# Choosing the pressure that gives Sr2TaAlO6 (P4/mmm) its target mean nearest-neighbour distance

The mean nearest-neighbour distance of Sr2TaAlO6 (P4/mmm) is to be brought to 2.072 Å, within 0.002 Å, by choosing the pressure. Each run is a PBEsol calculation in VASP. Only 0, 2, 4, 6 and 8 GPa may be used as settings for the runs.

At 6 GPa the result is 2.056 Å.
The value so far is too low. Since pressure usually brings the atoms closer together, the next setting to try is 2 GPa, which gives 2.071 Å.
That is close enough to the target, so we stop here.